### Using the biaxial strain in the (001) plane to reach a given mean nearest-neighbour distance for Ir2RuWO8 (Pmmm)

The task is to find the biaxial strain in the (001) plane at which Ir2RuWO8 (Pmmm) has a mean nearest-neighbour distance of 1.96 Å, within 0.01 Å. The calculations are carried out with PBE in VASP. Calculations can only be run at the following settings: -4.5, -3, -1.5 and 0 %.

Starting at 0 %, we obtain 1.98 Å.

Our value is too high. It is known that stretching a crystal usually moves its atoms apart, so the search continues with −1.5 %. This gives 1.96 Å.

This is within the tolerance, so the search stops here.